The question here is which biaxial strain in the (0001) plane brings the minimum direct gap of Sb2S3 (R-3m) to 0.24 eV, within 0.01 eV. We answer it with PW91 calculations in FLEUR. For the geometry, an earlier relaxation with PBE+D3(BJ) was used. Results can be obtained for -0.75, 0, +0.75 and +1.5 % and nothing in between.

To begin with, a run at +1.5 % gives 0.15 eV. The opening run sat at one end of the range of settings, and its value was too low. With only one direction left to explore, we move to +0.75 %, which produces 0.18 eV. A straight line through the last two runs reaches the target at about -0.75 %. The nearest available setting is -0.75 %, which gives 0.24 eV. This is close enough to the target of 0.24 eV, and the search stops.

The table below lists every run described above, in the order in which they were made.

```
strain (%)  minimum direct gap (eV)
1.5                            0.15
0.75                           0.18
-0.75                          0.24
```